For TiNb5C3N3 (Cm), the biaxial strain in the (010) plane was sought at which the density equalled 7.56 g/cm³ to within 0.01 g/cm³. All runs used PET-MAD-S 1.6 in UPET. Runs were possible only at -2.4, -1.6, -0.8 and 0 %.

A first calculation at 0 % returned 7.47 g/cm³. The last result was too low. The next setting, -1.6 %, was chosen on the side indicated by the fact that stretching a crystal usually lowers its density. It gave 7.60 g/cm³. A straight line through the last two runs reached the target at about -1.11 %. The nearest available setting was -0.8 %, which gave 7.53 g/cm³. No setting met the tolerance. The target of 7.56 g/cm³ lay between the results for the neighbouring settings -1.6 % and -0.8 %, but neither result was close enough. The closest was -0.8 %, with 7.53 g/cm³. Linear interpolation between the two put the target at about -1.14 %.